Calculations with LDA in VASP 6.6.1 were used to find the strain along [100] under uniaxial stress at which the uniaxial stress of Al4InSbAs4 (Imm2) is −1.6 GPa, within 0.2 GPa. Only -2.4, -1.2, +1.2 and +2.4 % can be run, and nothing in between.

I began at −2.4 % and got −2.4 GPa.

Current result: too low. More stretching needs more tensile stress, so the correction points one way, and −1.2 % is the next run. It gives −1.2 GPa. Neither −2.4 % nor −1.2 % gets within the tolerance, although the two are neighbours and their results enclose −1.6 GPa. Closest: −1.2 % (−1.2 GPa). If the value varied linearly between them, the target would be reached at about −1.6 %.